For TiO2 (I4_1/amd), the thickness of a film with (001) faces is sought at which its electron affinity comes to 4.831 eV, within 0.006 eV, by means of PBEsol calculations performed with GPAW. Calculations are available only at 7.2, 12, 16.7 and 21.5 Å, so the answer can be given only in terms of these settings.

A first calculation at 21.5 Å gives a value of 4.848 eV.

The opening run used a setting at the limit of the range, and its value turned out to be too high. This left only one side of the range open, so the search moved on to 12 Å, where the value was 4.804 eV.

The results at 12 Å and 21.5 Å bracket the target, and the next run accordingly uses 16.7 Å, which lies between them. It yields 4.834 eV.

Since this agrees with the target of 4.831 eV within the tolerance, no further runs are needed.